Setting the volume per atom of ZnTe (P6_3mc) with the biaxial strain in the (0001) plane: a worked example

In this example we search for a value of the biaxial strain in the (0001) plane. At that value, the volume per atom of ZnTe (P6_3mc) should be 28.37 Å³, give or take 0.08 Å³. We use PBEsol in ABINIT for every run. Only the following settings can be chosen for a run: -2, -1, 0, +1 and +2 %.

We begin at +2 %. The first run gives 28.80 Å³. The current value is too high. Here the physics helps, since stretching a crystal usually gives it more volume. The next setting is therefore 0 %. It gives 28.00 Å³.

A linear estimate from the last two runs points to about +0.9 %. We cannot use that exact value. The closest setting is +1 %, and it gives 28.36 Å³. We have hit the target within the tolerance. The search is over.